# Dependence of the mean nearest-neighbour distance of Zr2Hf2Te3Se5 (Pm) on the biaxial strain in the (100) plane and choice of a working point

For Zr2Hf2Te3Se5 (Pm), the biaxial strain in the (100) plane is to be found at which the mean nearest-neighbour distance comes to 2.7206 Å ± 0.0005 Å. Each setting is calculated with PBE+D3(BJ) in VASP 6.6.1. The possible settings for a run are limited to -1.2, 0, +1.2 and +2.4 %, so the answer has to be found among these values.

We begin at 0 %, which yields 2.7172 Å. The present result is too low, and stretching a crystal usually moves its atoms apart. This points to +1.2 % as the next setting. There the value comes out at 2.7204 Å. The result lies close enough to the target of 2.7206 Å, and the search stops after two runs.